Target: a minimum direct gap of 1.917 eV for Mg3HgTe3S (P3m1), give or take 0.050 eV. The setting to find is the thickness of a film with (11-20) faces. Calculations are done with PBEsol in GPAW. The available settings are 4.5, 6.7, 8.9 and 11.1 Å. There are no runs at any other setting.

The first run is at 8.9 Å and gives 1.737 eV.

That is too low, and one run does not tell us which way to go. So a second run at 6.7 Å: it gives 1.931 eV. That meets the target of 1.917 eV within the tolerance, which ends the search.